Search among crystals that contain platinum for a given density

Target: a density of 9.63 g/cm³, within 0.30 g/cm³. Candidates: 12 crystals that contain platinum. Method: PET-OMat-S in UPET 0.3.1, one candidate at a time. Candidates and their known mean atomic mass:

```
candidate           mean atomic mass (u)
Mn2PtRuP2 (Pmn2_1)                    78
Mg2PtSn (P6_3/mmc)                    91
CuPtTe2 (P4/mmm)                     128
PtS (P4_2/m)                         114
PtIrSiGe (Pmn2_1)                    122
Al8CoCuPt2 (Cmmm)                     61
FePt2 (P-3m1)                        149
Pt4Si3Ge (Cm)                        117
MnCoNiPt (P4/mmm)                     92
Al6CoPt (P-6m2)                       52
Co2NiPt (C2/m)                        93
Cu7Ag2Pt3 (P-4m2)                    104
```

In earlier results for crystals that contain platinum, the mean atomic mass and the density mostly rise together. A higher mean atomic mass points to a higher density. This guides the search.

First candidate: CuPtTe2. Result: 10.02 g/cm³.

Above the target, so we move to a lower mean atomic mass. PtIrSiGe has 122 u and gives 12.98 g/cm³.

The result for PtIrSiGe does not follow the rule of thumb. So mean atomic mass does not explain everything. The search continues. We need to come down, so we try Co2NiPt, whose mean atomic mass of 93 u is lower. The calculation gives 12.62 g/cm³.

The result is above the target. Next is Al8CoCuPt2, whose mean atomic mass is lower, at 61 u. It gives 6.02 g/cm³.

The last two results give a linear estimate: a mean atomic mass of about 79 u. Of the candidates left, Mn2PtRuP2 is closest, at 78 u. It gives 9.53 g/cm³.

This is the one that was looked for. The search stops after five runs.